Using VASP with PBEsol, we search for the biaxial strain in the (100) plane at which the volume per atom of ZnSiO3 (Ibam) equals 13.439 Å³ to within 0.030 Å³. Only the following settings can be computed: -2, -1, 0, +1 and +2 %.

Our starting point is −1 %. There the result is 13.753 Å³.

The result is too high. Physics helps with the next choice here: stretching a crystal usually gives it more volume. Following this, we move to −2 %, which gives 13.445 Å³. The result is within the tolerance of the target value, so no further runs are needed. In total the search took two runs.